Using Quantum ESPRESSO with PBEsol, the workflow calculates the formation energy of 8 crystals that contain titanium one by one until it finds a value of -0.8242 eV/atom, within 0.1000 eV/atom. Earlier calculations already provide the mean nearest-neighbour distance for every candidate, and these values are collected in the following table.

| candidate | mean nearest-neighbour distance (Å) |
|---|---|
| Cs2TiF6 (P-3m1) | 2.1527 |
| ZrHf2TiO8 (P-42m) | 1.9923 |
| TiWAsP (Imm2) | 2.4811 |
| Ti3Co3Si2Ge (P-6) | 2.3938 |
| Ba2TiPbO6 (Fm-3m) | 2.1722 |
| TiNbCu4 (F-43m) | 2.5493 |
| TiAlN2 (P4/mmm) | 2.0623 |
| Ti2HC (R-3m) | 2.1117 |

Among crystals that contain titanium, earlier results show that those with a larger mean nearest-neighbour distance mostly have a higher formation energy. This guides the choice of the next candidate. The first candidate is Cs2TiF6, whose formation energy comes out as -3.3085 eV/atom. With the last result too low, TiNbCu4 is chosen next for its larger mean nearest-neighbour distance of 2.5493 Å. Its calculation gives 0.0378 eV/atom. Drawing a straight line through the two most recent results places the target near a mean nearest-neighbour distance of 2.4471 Å. The nearest remaining crystal is TiWAsP, at 2.4811 Å, which yields -0.7063 eV/atom. Since the result lies above the target, a crystal with a smaller mean nearest-neighbour distance is taken next: Ti3Co3Si2Ge, at 2.3938 Å, which gives -0.7918 eV/atom. This crystal satisfies the target within the tolerance, which ends the search after four runs.